For NaCrN2 (I-42d), the biaxial strain in the (001) plane giving an in-plane stress of -1.51 GPa within 0.10 GPa is sought through PBE calculations in VASP. We considered exclusively the values -1.6, -0.8, +0.8 and +1.6 %.

Initially, at -0.8 %, the value is -0.75 GPa.

At this stage the result is too high. It is known that more stretching needs more tensile stress. The search therefore moves to -1.6 %, which yields -1.54 GPa.

Agreement with the target of -1.51 GPa is within the tolerance, which concludes the search after two runs.

Exactly -1.51 GPa corresponds, by interpolation, to roughly -1.570 %.